Search over pressure for a target electron–phonon coupling constant in Lu (hcp)

We asked at which pressure the electron–phonon coupling constant of Lu (hcp) reaches 0.666, to within 0.006, and answered this with r2SCAN calculations in the unnamed plane-wave code. Only the settings 0, 2, 4 and 8 GPa are accessible in these calculations.

We started at 0 GPa, which gives 0.655. Because the first run was made at an extreme setting and its value came out too low, the search can move in one direction only. With 4 GPa, the result is 0.721. The target therefore lies between the results at 0 GPa and 4 GPa, so the next run is at 2 GPa, between the two. It gives 0.685. The target of 0.666 lies between the results for the neighbouring settings 0 GPa and 2 GPa, but neither result is within the tolerance. The closest is 0 GPa, with 0.655. A straight line between the two results reaches the target at about 0.7 GPa.